Searching crystals that contain barium for a target bulk modulus

Among 13 crystals that contain barium, I looked for one with a bulk modulus of 45 GPa, within 5 GPa. I calculated the bulk modulus with MACE-MPA-0 in MACE 0.3.16, one candidate at a time.

The table below lists the formation energy of each candidate, taken from earlier calculations.

```json
[
  {"candidate": "Ba6AlGaO10", "structure": "I-42m", "formation energy (eV/atom)": -2.5622},
  {"candidate": "Ba3Hf2TaO9", "structure": "P4/mmm", "formation energy (eV/atom)": -3.3567},
  {"candidate": "Ba2ZrHfAg4O8", "structure": "P-1", "formation energy (eV/atom)": -2.1066},
  {"candidate": "BaSr2Ge3O9", "structure": "P4/mmm", "formation energy (eV/atom)": -2.2988},
  {"candidate": "Ba3Hf2PbO9", "structure": "P4/mmm", "formation energy (eV/atom)": -2.9581},
  {"candidate": "Ba3Ca3Hg4", "structure": "Amm2", "formation energy (eV/atom)": -0.4261},
  {"candidate": "Ba3AlO5", "structure": "I4/mcm", "formation energy (eV/atom)": -2.7168},
  {"candidate": "BaAlCdSi2", "structure": "P3m1", "formation energy (eV/atom)": -0.1470},
  {"candidate": "Ba2NbRuO6", "structure": "P4/mmm", "formation energy (eV/atom)": -2.4544},
  {"candidate": "BaAu2PbO4", "structure": "C2/m", "formation energy (eV/atom)": -1.1749},
  {"candidate": "Ba2Mg", "structure": "I4/mcm", "formation energy (eV/atom)": 0.0106},
  {"candidate": "Ba3Zr2HfO9", "structure": "P4/mmm", "formation energy (eV/atom)": -3.4287},
  {"candidate": "Ba2ZrNbO6", "structure": "Fm-3m", "formation energy (eV/atom)": -3.1316}
]
```

I chose candidates using a trend from earlier results for crystals that contain barium. Within this group, a higher formation energy is mostly accompanied by a lower bulk modulus.

1. First I calculated Ba3Hf2TaO9 and got 159 GPa.
2. The result was above the target, so the next run was BaAu2PbO4, with its higher formation energy of -1.1749 eV/atom. It gave 46 GPa.

This crystal is the one I was looking for, so the search ends here.